## Search over pressure for a target lattice parameter a of Mg3Zn2CdO6 (P3m1)

This search looked for the pressure that brought the lattice parameter a of Mg3Zn2CdO6 (P3m1) to 3.028 Å, within 0.002 Å, using PBEsol calculations in the unnamed code. Runs were possible only at 0, 2.5, 5 and 7.5 GPa.

The search began at 0 GPa, which gave 3.044 Å.

The last value was too high. The next setting, 5 GPa, was taken from the side indicated by the fact that pressure usually shortens the lattice parameters, and the run gave 3.013 Å.

A straight line through the last two runs reached the target at about 2.6 GPa. The nearest available setting was 2.5 GPa, which gave 3.028 Å.

This met the target within the tolerance. In all, three runs were made.

All runs described above are listed below in the order in which they were carried out.

| pressure (GPa) | a (Å) |
|---|---|
| 0 | 3.044 |
| 5 | 3.013 |
| 2.5 | 3.028 |